Among 9 crystals that contain zirconium, which has a formation energy of -0.87 eV/atom? We accept a deviation of 0.10 eV/atom. The formation energy comes from vdW-DF-cx calculations in SIESTA 5.4.2, one candidate at a time.

The table below shows the mean nearest-neighbour distance of each candidate, as found in earlier calculations.

```
candidate   structure  mean nearest-neighbour distance (Å)
SrZrO3           Imma                                2.178
ZrHfO4           Cmmm                                2.088
ZrSi3Ge2C2       P3m1                                2.179
ZrTiPb2O6        I4mm                                2.076
Li2ZrWO6           R3                                1.961
ZrTaSi2Ge2         C2                                2.643
ZrTi3Si3Ge         Pm                                2.528
ZrMoSe4         P-6m2                                2.629
ZrTaTe2S2        P2/m                                2.610
```

Among crystals that contain zirconium, those with a larger mean nearest-neighbour distance mostly have a higher formation energy, according to earlier results. The search follows this.

1. The first candidate is ZrTiPb2O6. Its formation energy comes out as -2.72 eV/atom.
2. This lies below the target. We move to a larger mean nearest-neighbour distance and pick ZrTi3Si3Ge (2.528 Å). It gives -0.80 eV/atom.

That matches the target of -0.87 eV/atom. The search ends here.